At what pressure does the mean nearest-neighbour distance of TiO2 (I4_1/amd) reach 1.902 Å, within 0.001 Å? Calculations with LDA in CP2K answer this question. Only the settings 0, 1.5, 3 and 4.5 GPa can be computed.

A first calculation at 0 GPa gives 1.912 Å. At this stage the value is too high. Because pressure usually brings the atoms closer together, the search moves to 1.5 GPa. The result is 1.909 Å.

A straight line through the last two runs reaches the target at about 5.0 GPa. The nearest available setting is 4.5 GPa, and it gives 1.902 Å. This lies within the tolerance. The search ends here.